Cd2TeSe (P3m1): finding the biaxial strain in the (0001) plane that gives a chosen volume per atom

This section determines the biaxial strain in the (0001) plane at which Cd2TeSe (P3m1) attains a volume per atom of 32.532 Å³, with a tolerance of 0.100 Å³. All runs use PET-OMat-S in UPET. The available runs are limited to -3, -1.5, 0, +1.5 and +3 %.

At 0 %, the calculation yields 33.063 Å³. The current value is too high. Since stretching a crystal usually gives it more volume, the setting should move accordingly. The next run uses −1.5 %. Its value is 32.463 Å³.

This lies within the tolerance. The search ends here. Interpolation puts the setting for exactly 32.532 Å³ at about −1.33 %.